**TiCrCN (Cm): adjusting the biaxial strain in the (001) plane to reach a set volume per atom**

Problem: at which biaxial strain in the (001) plane does the volume per atom of TiCrCN (Cm) reach 9.02 Å³, within 0.03 Å³? We answer this with MACE-MPA-0 calculations in MACE. Calculations are available only at the following settings: -2.4, -1.2, 0, +1.2 and +2.4 %.

A first calculation at −1.2 % returns 8.62 Å³. The value so far is too low. Because stretching a crystal usually gives it more volume, the next setting should lie on the side this indicates, so we try 0 %. It gives 8.75 Å³. From a linear estimate based on the last two results, the target lies near +2.5 %. At +2.4 %, the closest setting, the result is 9.01 Å³. That value lies close enough to the target of 9.02 Å³, and the search stops after three runs.